The maximum zone-centre phonon frequency without LO shift of crystals that contain indium and the selection of a candidate

Calculations with GFN1-xTB in tblite were made one candidate at a time to find which of 15 crystals that contain indium had a maximum zone-centre phonon frequency without LO shift of 412.0 cm⁻¹, with a tolerance of 5.0 cm⁻¹. Previous calculations supplied the bulk modulus of all candidates, which are set out in the following table.

\begin{tabular}{lrr}
\hline
candidate & structure & bulk modulus (GPa) \\
\hline
In5As4P & I-4 & 55.39 \\
Al2GaInP4 & R3m & 70.20 \\
In2AsP & Pmn2\_1 & 59.74 \\
Ga3In3AsP5 & P3m1 & 67.30 \\
AlGaInP3 & Cm & 71.66 \\
Ga2InAsP2 & Imm2 & 67.80 \\
In4As3P & Cmm2 & 56.09 \\
GaIn3AsN3 & Amm2 & 72.89 \\
Al5InP6 & Pmm2 & 69.71 \\
Al3In2AsP4 & R3m & 66.83 \\
Al3GaIn2P6 & P3m1 & 70.23 \\
In3As2P & P3m1 & 57.48 \\
AlIn2P3 & I-4m2 & 70.12 \\
In3AsP2 & Imm2 & 62.26 \\
ScIn6BN8 & P-42m & 97.97 \\
\hline
\end{tabular}

Earlier results for crystals that contain indium had shown that those with a higher bulk modulus mostly had a higher maximum zone-centre phonon frequency without LO shift, and this guided the choice.

A first calculation, for In5As4P, gave a maximum zone-centre phonon frequency without LO shift of 325.5 cm⁻¹. The result fell short of the target, and a candidate with a higher bulk modulus was chosen, Al3In2AsP4 at 66.83 GPa. This gave 424.2 cm⁻¹. The value lay above the target. The next candidate therefore had a lower bulk modulus: In3AsP2, with 62.26 GPa, which gave 340.4 cm⁻¹. The search ended without a match. Taken together with the rule that had guided it, the results indicated that the desired crystal would have its bulk modulus between 62.26 GPa and 66.83 GPa, yet none of the candidates still untried fell within that range. The nearest value obtained was that of Al3In2AsP4, at 424.2 cm⁻¹.